**Finding the pressure that gives ZnTe (wurtzite) a chosen lattice parameter c**

Target: a lattice parameter c of 6.8443 Å for ZnTe (wurtzite), within 0.0100 Å, reached by adjusting the pressure. Method: PET-OMAD-S, in UPET 0.3.1. The possible settings for a run are limited to 0, 1.5, 3 and 6 GPa, so the answer has to be found among these values.

Run 1 is made at 0 GPa. It gives 7.0609 Å.
Because pressure usually shortens the lattice parameters, a result that is too high tells us which side to search next. The protocol takes 3 GPa and obtains 6.9404 Å.
A straight line through the last two runs reaches the target at about 5.4 GPa. The nearest available setting is 6 GPa, which gives 6.8487 Å.
The result lies close enough to the target of 6.8443 Å, and the search stops after three runs.